The search concerns 13 films that contain germanium. The aim is to find one with a minimum direct gap of 2.3 eV ± 0.1 eV, calculating the candidates one at a time with PBEsol in the unnamed code. The mean nearest-neighbour distance of each candidate is known from earlier calculations and is listed below.

```
candidate	crystal structure	film	mean nearest-neighbour distance (Å)
SiGeO4(010)	Cmmm	12.3 Å	1.80
GeSnPb3C3(11-20)	P3m1	7.9 Å	2.26
ZnGeO3(001)	Pnma	7.5 Å	1.90
SrGeF6(001)	Fm-3m	12.6 Å	1.87
ScGe2SbTe5(010)	Cm	8.9 Å	2.78
Si4Ge3SnC2(010)	Cm	3.6 Å	1.99
Ge3TeSeS(11-20)	P3m1	5.9 Å	2.48
K2Ge2Pb2O7(10-10)	P-3	10.0 Å	1.96
CuGeAsSe(11-20)	R3m	7.9 Å	2.37
Si5Ge4C(11-20)	R3m	3.8 Å	2.19
GeSnTeSe(11-20)	R3m	4.2 Å	2.66
GeO2(110)	rutile	15.6 Å	1.86
Mg2Ge(110)	antifluorite	9.0 Å	2.72
```

In earlier results for films that contain germanium, the mean nearest-neighbour distance and the minimum direct gap mostly move in opposite directions: a larger mean nearest-neighbour distance comes with a smaller minimum direct gap. The search uses this. The first candidate is ZnGeO3(001). Its minimum direct gap comes out as 1.4 eV. To raise the value, a candidate with a smaller mean nearest-neighbour distance is taken: SiGeO4(010), at 1.80 Å. The result is 2.4 eV. This is the crystal sought. The search ends after two runs.